**Tuning the band gap of S (P3_221) by varying the pressure**

The task is to find the pressure that gives S (P3_221) a band gap of 1.06 eV within 0.04 eV. Each run is an LDA calculation in FLEUR MaX-R8.1. Before these calculations, the structures had been relaxed with PBE+D3(BJ). The set of possible settings is fixed: 0, 1.5, 3 and 4.5 GPa.

At 0 GPa, the first calculation gives 1.70 eV.
The opening run was at the limit of the settings and gave too high a value. All other settings are therefore on the same side, and 1.5 GPa came next. It returned 1.37 eV.
The straight line through the two most recent points crosses the target at about 2.9 GPa. Running at 3 GPa, the nearest option, gives 1.15 eV.
The last step helped but did not go far enough. At 4.5 GPa, further in the same direction, the result is 0.96 eV.
No available setting hits 1.06 eV within the tolerance. The target falls between 3 GPa and 4.5 GPa, and of these 3 GPa comes closest with 1.15 eV. Linear interpolation between them puts the target at roughly 3.7 GPa.

Below is each run in turn, in the same order as in the text above.

```
pressure (GPa)  band gap (eV)
0                        1.70
1.5                      1.37
3                        1.15
4.5                      0.96
```